Goal: the biaxial strain in the (001) plane at which the minimum direct gap of B2SbAs (P-4m2) reaches 1.336 eV, within 0.020 eV. Calculations with HSE06 in PySCF answer this. Relaxation of the structures was done earlier, with PBE. At present, runs can be done only at -2, -1, 0, +1 and +2 %.

The first run, at 0 %, gives 1.591 eV.

The value is too high, but a single run cannot tell which way to move. At +1 % we get 1.514 eV.

Still short of the target after a step in the right direction. The next run, at +2 %, gives 1.335 eV.

The target, 1.336 eV, is met within tolerance. Search complete.

Between the runs, linear interpolation places exactly 1.336 eV at about +1.99 %.